The aim is to find the biaxial strain in the (0001) plane that brings the density of Ti2Mo2C3 (R3m) to 6.93 g/cm³ with a tolerance of 0.02 g/cm³. Calculations are carried out at the PBEsol level in VASP 6.6.1. Runs are available exclusively at -1, 0, +1 and +2 %, and no intermediate settings were examined.

At 0 %, the first run returns 6.89 g/cm³. The present value is too low. Because stretching a crystal usually lowers its density, the appropriate next setting is -1 %, and this yields 6.99 g/cm³. The target of 6.93 g/cm³ lies between the results for the adjacent settings -1 % and 0 %, yet neither falls within the tolerance. The closer of the two is 0 %, at 6.89 g/cm³, and linear interpolation places the target at approximately -0.4 %.